### Searching over the strain along [001] under uniaxial stress for a wanted volume per atom of GaInSbN (Pmc2_1)

The task is to find the strain along [001] under uniaxial stress at which GaInSbN (Pmc2_1) has a volume per atom of 21.05 Å³. A deviation of 0.02 Å³ is allowed. Each run uses PET-OMAD-S in UPET. The calculations can be done only at -2, -1, 0, +1 and +2 %.

The first run is at 0 %. It gives 20.91 Å³. The result so far is too low. We know that stretching a crystal usually gives it more volume. So the next run uses +1 %. It gives 20.99 Å³. A linear estimate from the last two runs points to about +1.8 %. We take the nearest setting, +2 %. The result is 21.08 Å³. The target, 21.05 Å³, falls between the results for +1 % and +2 %. No setting lies between these two. Neither result is close enough. The best available is +2 %, which gives 21.08 Å³. Linear interpolation puts the target at about +1.7 %.